Searching films with (010) faces that contain iodine for a target ionisation energy

The goal is to find, among 12 films with (010) faces that contain iodine, one with an ionisation energy of 6.3 eV ± 0.1 eV. Each candidate is calculated with PBE in GPAW.

Previous calculations provide the band gap of every candidate, as listed below.

| candidate | crystal structure | film | band gap (eV) |
|---|---|---|---|
| Ca4TeCI2(010) | C2/m | 10.4 Å | 0.55 |
| NaInI2(010) | – | 12 Å, Na at the surface | 1.42 |
| InI(010) | – | 12 Å, In at the surface | 1.41 |
| BiSeI(010) | Pnma | 6.3 Å | 1.45 |
| Bi4AsTe4I(010) | C2/m | 8.7 Å | 0.36 |
| InTlI2(010) | – | 12 Å, Tl at the surface | 1.38 |
| BaI2(010) | Pnma | 8.2 Å | 3.66 |
| Cu2ICl(010) | Pmc2_1 | 21.0 Å | 0.82 |
| KInI2(010) | – | 12 Å, K at the surface | 1.35 |
| LiPbIO(010) | C2/m | 6.1 Å | 2.90 |
| CsPbI3(010) | Pnma | 9.8 Å | 2.78 |
| Ba6SiGeI4(010) | Fdd2 | 3.6 Å | 0.52 |

Among films with (010) faces that contain iodine, a larger band gap has mostly gone with a higher ionisation energy in earlier results. The search uses this to pick candidates.

The search begins with Ca4TeCI2(010), whose ionisation energy is 2.9 eV. The value falls short. BaI2(010), with a larger band gap of 3.66 eV, is tried next and gives 6.6 eV. The result is above the target. We move to a smaller band gap and try LiPbIO(010) (2.90 eV), which gives 5.4 eV. Status: no hit. The results collected so far and the search rule narrow the band gap of the wanted crystal to between 2.90 eV and 3.66 eV. None of the candidates not yet run lies inside this window. The closest value was 6.6 eV, for BaI2(010).